# The electron affinity of sheets that contain bromine and the search for a target value

I wanted to find out which of 11 sheets that contain bromine had an electron affinity of 4.33 eV, within 0.08 eV. The candidates were calculated one at a time with LDA in GPAW. The atomic positions and cell shapes came from an earlier relaxation with rev-vdW-DF2.

The following table gives the band gap of the candidates, which had been calculated earlier.

| candidate | form | band gap (eV) |
|---|---|---|
| Al2InTlBr8 | 2 layers | 2.20 |
| GePbPBr | single layer | 0.68 |
| InBr | 3 layers | 1.21 |
| CdPbBr4 | single layer | 2.98 |
| AlTlBr4 | single layer | 2.53 |
| MnZnBr4 | single layer | 1.13 |
| SnPbBr4 | single layer | 2.13 |
| GaSBr | 2 layers | 1.29 |
| PbBr2 | turned 180°, Br over a deeper Br | 2.51 |
| MoBr2O2 | 2 layers | 0.93 |
| CrGaS2Br2 | 2 layers | 0.22 |

The choice was guided by earlier results for sheets that contain bromine, in which a larger band gap was mostly found together with a smaller electron affinity.

The first candidate was MnZnBr4, with a calculated electron affinity of 4.90 eV.

Since the result was above the target, I moved to a larger band gap and took SnPbBr4 (2.13 eV). This gave 4.62 eV.

Because the result was too high, the search turned to a larger band gap. PbBr2, with a band gap of 2.51 eV, gave 4.38 eV.

This matched the target of 4.33 eV, and the search was stopped.